The volume per atom of 16 crystals of space group I-43d is not yet known. One with 11.8 Å³, within 0.8 Å³, is wanted. They are calculated one at a time with PBEsol in VASP. The mean atomic mass of each candidate is already known:

```
candidate	mean atomic mass (u)
La4Bi3	168.9
Zn	65.4
Si3Bi4O12	58.5
La4Sn3	130.3
Y2C3	42.8
Sn	118.7
Si3As4	54.8
Al	27.0
Ba4Bi3	168.0
La4Pb3	168.2
Ge3P4	48.8
Zr3As4	81.9
La4As3	111.5
Y3Au3Sb4	134.5
In4Si3O12	38.7
Si3N4	20.0
```

The candidates are crystals of space group I-43d. In earlier results for such crystals, a higher mean atomic mass mostly went with a larger volume per atom. This rule guides the search.

Sn goes first and gives 26.8 Å³. The value is too high. So the next pick is In4Si3O12, whose mean atomic mass is lower, at 38.7 u. It gives 12.3 Å³. This crystal meets the target of 11.8 Å³. The search stops here.